How I found the biaxial strain in the (001) plane for a chosen in-plane stress in Fe5Co4Ni (P4/mmm)

The question is at which biaxial strain in the (001) plane the in-plane stress of Fe5Co4Ni (P4/mmm) reaches -1.35 GPa, within 0.20 GPa. I answered it with PBEsol calculations in VASP. For this I'm restricted to runs at -1, -0.5, +0.5 and +1 %.

My first run was at +0.5 %, which gives 1.08 GPa.

The result so far is too high, and more stretching needs more tensile stress. That points to -1 %, and the run there gave -1.48 GPa. That is within the tolerance, so I stopped there.